We calculate the elastic constant C13 of 12 crystals that contain caesium one after another, with MACE-MPA-0+D3(BJ) in MACE, until one lands within 1.00 GPa of 24.38 GPa. From earlier calculations, the candidates have the following mean nearest-neighbour distances:

```
candidate            mean nearest-neighbour distance (Å)
Cs2Zn3N2O (P6/mmm)                                  2.42
Cs2HgS2O6 (R-3m)                                    1.93
CsLiNb2O6 (R3)                                      2.03
Cs2RbI3 (I4/mmm)                                    3.71
CsSnBr2Cl (P4/mmm)                                  3.07
CsBaBr2Cl (P4/mmm)                                  3.31
CsPbBr2Cl (P4/mmm)                                  3.14
Cs2Zn3SeN2 (P6/mmm)                                 2.42
Cs2ScCoBr6 (P-3m1)                                  2.87
Cs2TaNbO6 (P4/mmm)                                  2.24
CsCdP3O6 (R3)                                       1.77
Cs2MgS2O6 (R-3m)                                    1.90
```

Among crystals that contain caesium, earlier results show that a larger mean nearest-neighbour distance mostly goes with a lower elastic constant C13. This guides the choice.

The first calculation treats CsSnBr2Cl and yields 7.91 GPa. Since the value is too low, we choose Cs2ScCoBr6, whose mean nearest-neighbour distance is smaller at 2.87 Å. Its result is 6.72 GPa. Against the rule of thumb, Cs2ScCoBr6 lands further from the target. The mean nearest-neighbour distance is clearly not the only factor. Since the value is too low, we choose Cs2Zn3SeN2, whose mean nearest-neighbour distance is smaller at 2.42 Å. Its result is -0.58 GPa. Contrary to the guide, the result for Cs2Zn3SeN2 drifts from the target. The mean nearest-neighbour distance is only part of the picture. Since the value is too low, we choose CsCdP3O6, whose mean nearest-neighbour distance is smaller at 1.77 Å. Its result is 23.99 GPa. That is within the tolerance, so this crystal is the one sought. The search stops here.